The objective was a Debye temperature of 387.7 K, within 10.0 K, from one of 10 crystals that contain magnesium. Candidates were calculated one after another in the unnamed code with PBEsol. Earlier calculations had given the following values of mean nearest-neighbour distance for the candidates.

```
candidate   structure  mean nearest-neighbour distance (Å)
MgGa2Te4          I-4                                 2.65
MgCdSeS            Cm                                 2.51
CaMgCdO3         C2/m                                 2.13
Mg2AlAgS4       I-42m                                 2.34
NaMgP          P4/nmm                                 2.69
MgGa2TeSe3         P1                                 2.48
MgHgS2          I-42d                                 2.47
Mg3ZnSn2O8       R-3m                                 2.01
MgZnCd2Te4       Amm2                                 2.71
MgZrN2           P3m1                                 2.08
```

The choice was guided by earlier results for crystals that contain magnesium, among which a larger mean nearest-neighbour distance mostly went with a lower Debye temperature. The initial candidate, MgZnCd2Te4, yielded a Debye temperature of 176.9 K. The value was below the target. Mg2AlAgS4 followed, with a smaller mean nearest-neighbour distance of 2.34 Å, and yielded 306.9 K. The last two results, joined by a straight line, indicated a mean nearest-neighbour distance of roughly 2.11 Å. The next candidate was CaMgCdO3 (2.13 Å), giving 381.6 K. This crystal fulfilled the target, 387.7 K, and the search ended after three runs.